To find which of 11 films that contain yttrium has a surface energy of 0.973 J/m² within 0.090 J/m², candidates are calculated singly with PET-OMAD-S in UPET.

Earlier calculations give the mean nearest-neighbour distance for every candidate, as listed below.

| candidate | crystal structure | film | mean nearest-neighbour distance (Å) |
|---|---|---|---|
| YSn3(111) | Cu3Au type | 10.7 Å | 3.14 |
| LuYBiAs(11-20) | R3m | 8.4 Å | 2.82 |
| YScAlN3(11-20) | P3m1 | 8.0 Å | 2.07 |
| YSc5N6(100) | C2/m | 14.6 Å | 2.15 |
| Y2O3(0001) | P-3m1 | 11.8 Å | 2.26 |
| YSc2InN4(100) | I4/mmm | 9.3 Å | 2.22 |
| YSc2AlN4(010) | Cm | 6.3 Å | 1.97 |
| YGa2Pt2(100) | I4/mmm | 4.1 Å | 2.50 |
| YB12(001) | Fm-3m | 7.5 Å | 1.75 |
| YN(110) | rock salt | 6.9 Å | 2.22 |
| YSb(001) | rock salt | 15.5 Å | 3.02 |

The choice among films that contain yttrium is guided by earlier results. Within films that contain yttrium, a larger mean nearest-neighbour distance mostly comes with a lower surface energy. YGa2Pt2(100) comes first and gives a surface energy of 1.300 J/m². The target lies below this value, so LuYBiAs(11-20), at a larger mean nearest-neighbour distance of 2.82 Å, is calculated next: 0.988 J/m². The search ends with LuYBiAs(11-20): its value of 0.988 J/m² meets the target after two runs.